# Finding a crystal with a set minimum direct gap among crystals of space group Amm2

For 9 crystals of space group Amm2, r2SCAN calculations in VASP determine the minimum direct gap one crystal at a time until one matches 0.764 eV within 0.100 eV. Each candidate already has a volume per atom from earlier calculations. The table collects these values.

```
candidate     volume per atom (Å³)
SrHf2SnO6                    14.01
Zr3GeO8                      11.08
Zr2HfGeO8                    10.97
AlGaIn6S8                    25.80
ScCuSn2O6                    13.07
Al4SbAs3                     24.46
Zr3SiO8                      10.88
HfCd2Cu4SnS8                 21.14
AlGa2InAs4                   24.16
```

Earlier results for crystals of space group Amm2 show that those with a larger volume per atom mostly have a smaller minimum direct gap. This guides the choice among the candidates. We start with Zr2HfGeO8, whose minimum direct gap comes out as 3.226 eV. Too high, so we choose HfCd2Cu4SnS8, whose volume per atom is larger at 21.14 Å³. Its result is 0.727 eV. The result falls within the tolerance of the target, so this crystal is the one sought, found after two runs.